Using rev-vdW-DF2 in CP2K, the share of Ca replaced by Pb was adjusted from run to run to bring the density of CaS (rock salt) to 6.078 g/cm³, within 0.200 g/cm³. The available settings are limited to 0, 25, 50 and 75 %.

Run 1 is at 0 % and gives 2.611 g/cm³. An undershoot at the very first run, which used the outermost setting, leaves a single direction open. Moving one step in that direction, to 25 %, gives 3.903 g/cm³. From a linear estimate the target should lie at roughly 67 %. The run is made at 75 %, the closest available setting, and returns 6.177 g/cm³. That lies close enough to 6.078 g/cm³, and the search stops after three runs.